Finding the strain along [100] under uniaxial stress for a target uniaxial stress in AlGaPN (Pmm2)

This search concerns AlGaPN (Pmm2) and its uniaxial stress. The target is -0.8 GPa, with a tolerance of 0.2 GPa. The setting to vary is the strain along [100] under uniaxial stress, and the runs use PBE in Quantum ESPRESSO. The available settings are limited to -1, -0.5, +0.5 and +1 %.

The first setting tried is +0.5 %. The calculation gives 0.9 GPa. The last value was too high. It is known that more stretching needs more tensile stress. We therefore try -1 %. With this setting the result is -1.9 GPa. A straight line through the last two runs reaches the target at about -0.41 %. The nearest available setting is -0.5 %. It gives -0.9 GPa. The result falls inside the tolerance. The search is complete.